### Finding the pressure that gives Ta3VS10 (Pmm2) a chosen lattice parameter c

The question now is at which pressure the lattice parameter c of Ta3VS10 (Pmm2) reaches 7.486 Å, to within 0.004 Å. I answer it with PBE calculations in VASP. Runs are possible at 0, 1, 2, 3 and 4 GPa, and at no other settings.

At 2 GPa I obtain 7.517 Å.

The current result is too high. I use the fact that pressure usually shortens the lattice parameters, so 4 GPa is the natural next step. It gives 7.477 Å.

One result at 2 GPa and one at 4 GPa enclose the target. The run at 3 GPa, between the two, gives 7.496 Å.

The search stops here without success. The results for 3 GPa and 4 GPa enclose 7.486 Å, but both fall outside the tolerance. Of the two, 4 GPa comes closest with 7.477 Å. A linear estimate between them gives about 3.5 GPa.